Target: a band gap of 0.813 eV, within 0.060 eV. Candidates: 9 crystals of space group P3m1 that contain tellurium. Method: PBE+D3 in Quantum ESPRESSO, one candidate at a time. The structures used here come from an earlier relaxation with PBEsol.

The mean atomic mass is already known for each candidate:

```
candidate    mean atomic mass (u)
MgPb3Te2Se2                132.38
Mg2TeS                      52.07
Zn2TeS                      72.60
Cd2TeSe                    107.85
MgZn2Te3                    89.64
MgHg2Te3                   134.71
ZnCdTe2                    108.25
Hg2TeS                     140.21
MgCd3Te2Se2                 96.83
```

In earlier results for crystals of space group P3m1 that contain tellurium, the mean atomic mass and the band gap mostly move in opposite directions. A higher mean atomic mass points to a smaller band gap. This guides the search.

First we calculate MgZn2Te3. The band gap is 1.447 eV.

Too high. We pick a candidate with a higher mean atomic mass, MgHg2Te3 (134.71 u). The result is 0.000 eV.

A straight line through the last two results points to a mean atomic mass of about 109.39 u. So ZnCdTe2, with 108.25 u, is next. This gives 0.829 eV.

This crystal is the match. The search took three runs.